# Finding the biaxial strain in the (0001) plane that gives GaIn3Se3S (P3m1) a target density

For GaIn3Se3S (P3m1), I need the biaxial strain in the (0001) plane that brings the density to 5.37 g/cm³, within 0.02 g/cm³. The runs use r2SCAN+rVV10 in the unnamed plane-wave code. The available settings are -3, -1.5, 0, +1.5 and +3 %, and nothing in between.

At +1.5 % the result is 5.08 g/cm³. Current result: too low. Because stretching a crystal usually lowers its density, the next setting is -1.5 %. It gives 5.27 g/cm³. Drawing a straight line through the last two results, I expect the target at about -3.1 %. At -3 %, the nearest setting, the result is 5.38 g/cm³. This result is within the tolerance, so no further runs are needed.